Calculations with LDA in CP2K are used to locate the pressure at which the band gap of CaTe (rock salt) reaches 1.168 eV to within 0.005 eV. Runs are limited to 0, 0.5, 1 and 1.5 GPa, and no intermediate settings are available.

We begin at 0 GPa, which gives 1.266 eV. A value that is too high at the outermost setting leaves only one direction for the search. The next run therefore used 0.5 GPa, and the value obtained was 1.232 eV. From the last two runs, a linear estimate puts the target at roughly 1.44 GPa. The run at 1.5 GPa, the nearest available setting, gives 1.165 eV. This agrees with the target of 1.168 eV within the tolerance, and the search ends after three runs.